Selecting from silicon-doped crystals by maximum gap near the Fermi level

The task: find one of 12 silicon-doped crystals whose maximum gap near the Fermi level is 3.083 eV, within 0.090 eV. We calculate candidates one by one with PBEsol in the unnamed code.

For each candidate, earlier calculations provide the distance to the site's neighbours. We list these values below.

```
candidate   crystal structure                      defect  mean distance to neighbours (Å)
Ga4CdO7                  C2/c  Si-doped, cell of 24 atoms                            1.659
Al5GaAs2P4               P3m1  Si-doped, cell of 48 atoms                            2.358
AlGa5As3P3                 Pm  Si-doped, cell of 24 atoms                            2.390
AlGa2In3N6                 Cm  Si-doped, cell of 36 atoms                            1.800
Al2InAsP2                P3m1  Si-doped, cell of 54 atoms                            2.454
Zn3Al2SnO8                 Cm  Si-doped, cell of 28 atoms                            1.760
La2MgGeO6                 R-3  Si-doped, cell of 40 atoms                            1.809
SrN6                     Fddd  Si-doped, cell of 42 atoms                            1.661
NaNO3                    R-3c  Si-doped, cell of 30 atoms                            1.571
AlGa2InO6                  Cm  Si-doped, cell of 30 atoms                            1.665
AlAuAsBr                   Cc  Si-doped, cell of 32 atoms                            2.579
Al5As2P3                I-4m2  Si-doped, cell of 50 atoms                            2.370
```

We draw on earlier results for silicon-doped crystals. In these, a larger distance to the site's neighbours mostly means a smaller maximum gap near the Fermi level. That steers the choice. We start with Si-doped AlGa2InO6. The result is 2.159 eV. The value falls short. We choose Si-doped NaNO3, whose distance to the site's neighbours of 1.571 Å is smaller. The calculation yields 3.069 eV. The answer is Si-doped NaNO3. It gives 3.069 eV, after two runs in total.